The question is which strain along [001] under uniaxial stress gives Si4Ge5Sn (Cm) a density of 4.066 g/cm³, within 0.005 g/cm³. It was answered by calculations with GFN1-xTB in tblite. Calculations are available only at the following settings: 0, +1.5, +3 and +4.5 %.

Starting from 0 %, the first result is 4.128 g/cm³. The value so far is too high. Since stretching a crystal usually lowers its density, the next setting to try is +1.5 %, which gives 4.098 g/cm³. A straight-line estimate through the last two runs lands at about +3.1 %. Since +3 % is the nearest available setting, that was run next, giving 4.066 g/cm³. That is close enough to the target of 4.066 g/cm³, and the search ends.